A target maximum zone-centre phonon frequency without LO shift among crystals that contain gadolinium

Here's a search through 9 crystals that contain gadolinium for a maximum zone-centre phonon frequency without LO shift of 458.30 cm⁻¹ (tolerance 10.00 cm⁻¹). Each maximum zone-centre phonon frequency without LO shift is an r2SCAN calculation in VASP, done one candidate at a time. Here are the candidates with their known mean atomic mass:

```
candidate,structure,mean atomic mass (u)
GdNiSb,half-Heusler,112.57
GdIn,CsCl type,136.03
GdPd2P2,I4/mmm,86.41
GdMg,CsCl type,90.78
GdCd,CsCl type,134.83
Gd2O3,P-3m1,72.50
KGdO2,R-3m,57.09
GdS,rock salt,94.66
GdAg,CsCl type,132.56
```

Looking at earlier results for crystals that contain gadolinium, those with a higher mean atomic mass tend to have a lower maximum zone-centre phonon frequency without LO shift. I used that to pick candidates.

First up: GdMg, with a maximum zone-centre phonon frequency without LO shift of 208.32 cm⁻¹. Too low means going to a lower mean atomic mass. For Gd2O3 (mean atomic mass 72.50 u) the result is 474.72 cm⁻¹. Since the result is above the target, I picked a crystal with a higher mean atomic mass, GdPd2P2 with 86.41 u, and got 453.48 cm⁻¹. This one meets the target of 458.30 cm⁻¹, so the search ends here after three runs.